The question addressed here was at which biaxial strain in the (0001) plane the minimum direct gap of WS2 (P6_3/mmc) would equal 2.20 eV to within 0.03 eV. It was answered with PBE calculations in CP2K. The geometries used here were taken from earlier relaxations with PBE+D3(BJ). The grid of settings comprised -2.4, 0, +1.2 and +2.4 % only.

The first run, at 0 %, gave 1.84 eV. The value was too low. To establish which way to proceed, a second run was carried out at +1.2 %, with the result 1.69 eV. From the last two points, a linear estimate put the target at roughly -2.9 %. The closest setting, -2.4 %, was used next and gave 2.21 eV. This lay close enough to the target of 2.20 eV, and the search stopped after three runs.

For reference, the runs were collected in the table below, arranged in the sequence in which they were made.

| strain (%) | minimum direct gap (eV) |
|---|---|
| 0 | 1.84 |
| 1.2 | 1.69 |
| -2.4 | 2.21 |